Runs with r2SCAN in the unnamed plane-wave code were carried out on W2CO (Cc) to find the pressure that gives a lattice parameter b of 9.969 Å, within 0.004 Å. For this question, results can be obtained at 0, 2, 4 and 6 GPa only.

A first run was made at 0 GPa, giving 10.054 Å. It is known that pressure usually shortens the lattice parameters. As the current value is too high, 2 GPa is chosen for the next run, and a value of 10.026 Å is obtained. A straight line through the last two runs reaches the target at about 6.1 GPa. The nearest available setting, 6 GPa, was run next and gave 9.970 Å. As the target is reached within the tolerance, the search is stopped. Three runs were made in all.